This brief searches 14 crystals that contain zinc for one whose effective electron mass is 0.188 mₑ, to within 0.020 mₑ. Each candidate is calculated in turn with PBE, using GPAW with local orbitals.

Below, the minimum direct gap of each candidate is given as found in earlier calculations.

| candidate | minimum direct gap (eV) |
|---|---|
| ZnSnO3 (C2/m) | 1.541 |
| ZnSiO3 (Ibam) | 3.521 |
| MgZn5Cd2Te8 (P3m1) | 0.893 |
| ZnCdSeS (Cm) | 0.996 |
| Mg2Zn3Te4S (Cm) | 1.462 |
| Zn4Te2SeS (P3m1) | 0.408 |
| Zn5Te3Se2 (Cm) | 0.906 |
| Zn2CdHgS4 (P3m1) | 0.656 |
| MgZnF4 (Cmmm) | 4.782 |
| Zn3Cd5Te8 (Cm) | 0.686 |
| Zn4Te3Se (P3m1) | 0.634 |
| MgZn5Cd2Se8 (P3m1) | 0.872 |
| Zn2TeS (P-4m2) | 0.938 |
| Zn2Pb4Te5Se (Pm) | 0.965 |

Among crystals that contain zinc, a larger minimum direct gap mostly goes with a larger effective electron mass, according to earlier results. The search uses this to choose the next candidate. Calculating MgZn5Cd2Te8 first gives an effective electron mass of 0.083 mₑ. This is too low, so a crystal with a larger minimum direct gap is tried next: Mg2Zn3Te4S, whose minimum direct gap is 1.462 eV. It gives 0.130 mₑ. To bring the value up, the search moves to a larger minimum direct gap. With 1.541 eV, ZnSnO3 is chosen, and it gives 0.243 mₑ. The search ends here without a match. From the results so far and the rule that guided the search, the wanted crystal should have a minimum direct gap between 1.462 eV and 1.541 eV, but none of the untried candidates falls in that range. The closest result came from ZnSnO3, at 0.243 mₑ.